Aim: find the biaxial strain in the (0001) plane at which Y2GeSb2Te7 (P3m1) has a strain normal to the plane of −1.1 %, within 0.2 %, using LDA in CP2K. We can run at -3, -1.5, +1.5 and +3 % only.

At +3 %, the first run gives −2.4 %. The value so far is too low. Since a crystal that is stretched in a plane usually gets thinner across it, the next run uses +1.5 %, which gives −1.2 %. The result is within tolerance, which ends the search after two runs.